Pressure as a route to a target density in LuYTa2O8 (P2)

At what pressure does the density of LuYTa2O8 (P2) reach 9.073 g/cm³ within 0.010 g/cm³? Runs with PBEsol in VASP settle this. Calculations are available only at 0, 1.5, 3 and 4.5 GPa, so the answer must be chosen from these settings.

A first calculation at 0 GPa yields 8.817 g/cm³. It is known that pressure raises the density. The present value is too low, so the search moves to 1.5 GPa and obtains 8.905 g/cm³.

The last two points, joined by a straight line, meet the target at roughly 4.4 GPa. The closest available setting is 4.5 GPa, with a result of 9.068 g/cm³. This meets the target of 9.073 g/cm³ within the tolerance, and no further runs are needed.